### Locating a target formation energy within crystals of space group R3m that contain phosphorus

This search determines which of 11 crystals of space group R3m that contain phosphorus reaches a formation energy of -0.1796 eV/atom within 0.0300 eV/atom. The formation energy is obtained with AM05 in SIESTA 5.4.2, for one candidate per run.

Values of volume per atom for all candidates are available from earlier calculations and are given in the table.

| candidate | volume per atom (Å³) |
|---|---|
| AlGa4As2P3 | 21.66 |
| Ga4InAs2P3 | 22.70 |
| K4HgAsP | 36.63 |
| In5AsP4 | 26.55 |
| ZnSiBiP | 24.54 |
| FePO3 | 12.54 |
| NiPO3 | 11.39 |
| GaInAsP | 24.59 |
| Ga5AsP4 | 21.09 |
| Al2GaInP4 | 21.86 |
| Al5AsP4 | 21.25 |

The choice is guided by earlier results for crystals of space group R3m that contain phosphorus: in these, the formation energy is mostly higher where the volume per atom is larger.

For ZnSiBiP, the first crystal calculated, the formation energy comes out as 0.3179 eV/atom. The value is too high. FePO3, with its smaller volume per atom of 12.54 Å³, is calculated next and yields -1.2985 eV/atom. Linear estimate: target at volume per atom ≈ 20.85 Å³. Nearest remaining candidate: Ga5AsP4, volume per atom 21.09 Å³. Result: -0.3856 eV/atom. The two most recent results, on a straight line, reach the target at a volume per atom of approximately 23.02 Å³. Calculated next: Ga4InAs2P3 (22.70 Å³), with -0.3276 eV/atom. The search ends here without a candidate. According to the rule that guided it and the values computed so far, the wanted crystal would have a volume per atom from 22.70 Å³ to 24.54 Å³, and none of the candidates not yet computed lies in that interval. Of the crystals computed, Ga4InAs2P3 came closest, at -0.3276 eV/atom.